Among 9 crystals that contain titanium, we look for one whose formation energy is −1.1674 eV/atom, allowing 0.0700 eV/atom. Each candidate's formation energy is calculated in turn using SCAN+rVV10 in VASP.

We begin from the mean nearest-neighbour distances obtained in earlier calculations, shown for each candidate in the table that follows.

| candidate | structure | mean nearest-neighbour distance (Å) |
|---|---|---|
| TiTa3Si8 | C222 | 2.527 |
| TiBiO3 | R-3c | 2.092 |
| TiN | NiAs type | 2.140 |
| TiTaPb2O6 | P4/mmm | 2.135 |
| ZrTiSe3S3 | Pm | 2.393 |
| Ti3TaSi8 | C222 | 2.524 |
| Zr2Ti2C3N | R-3m | 2.219 |
| TiN | zinc blende | 1.981 |
| TiAg3 | P6_3/mmc | 2.864 |

Within crystals that contain titanium, those with a larger mean nearest-neighbour distance have in earlier results mostly shown a higher formation energy, so the mean nearest-neighbour distance serves as a guide when choosing among the candidates. The search starts with Zr2Ti2C3N, for which the result is −1.2404 eV/atom. The result is too low, so we pick ZrTiSe3S3, which has a larger mean nearest-neighbour distance of 2.393 Å. Its calculation gives −1.1992 eV/atom. We have therefore found the crystal in question and can stop here.